### How pressure controls the lattice parameter a of YNbO4 (Cmmm)

Goal of this search: a lattice parameter a of 6.92 Å for YNbO4 (Cmmm), with a tolerance of 0.01 Å. The setting varied is pressure. Calculations use PBE in VASP 6.6.1. Only a limited set of settings is available. It consists of 0, 2.5, 5 and 7.5 GPa.

We start at 0 GPa. The result is 6.95 Å. We know that pressure usually shortens the lattice parameters. The current value is too high. This points to 2.5 GPa as the next setting. The result is 6.92 Å. The result matches 6.92 Å within the tolerance. We stop here.